Which of the films that contain hydrogen reaches a given ionisation energy

This part of the data set asks which of 10 films that contain hydrogen has an ionisation energy of 4.60 eV, within 0.10 eV. The ionisation energy is calculated for one candidate at a time with PBE in ABINIT. Listed below is the band gap for each candidate, known from calculations carried out earlier.

| candidate | crystal structure | film | band gap (eV) |
|---|---|---|---|
| Cs3HBr2(11-20) | P-6m2 | 9.8 Å | 2.532 |
| AlH3(010) | Pnnm | 11.1 Å | 2.850 |
| KBH4(110) | F-43m | 9.4 Å | 5.296 |
| Li5H2I3(110) | – | 11 Å, H at the surface | 2.713 |
| BaHCl(100) | P4/nmm | 6.6 Å | 3.234 |
| RbH(001) | rock salt | 6.0 Å | 2.803 |
| Li2PdH4(101) | I4/mmm | 7.4 Å | 1.992 |
| Sr3H2F4(111) | – | 10 Å, H at the surface | 4.371 |
| CaH2(010) | Pnma | 7.1 Å | 3.158 |
| LiH(110) | rock salt | 14.2 Å | 3.010 |

The choice of candidates is guided by earlier results for films that contain hydrogen. In these, a larger band gap has mostly come with a higher ionisation energy. The search starts with LiH(110), whose ionisation energy turns out to be 4.39 eV. To bring the result up, the search picks a crystal with a larger band gap: BaHCl(100) (3.234 eV). It gives 4.58 eV. This crystal meets the target of 4.60 eV, which ends the search.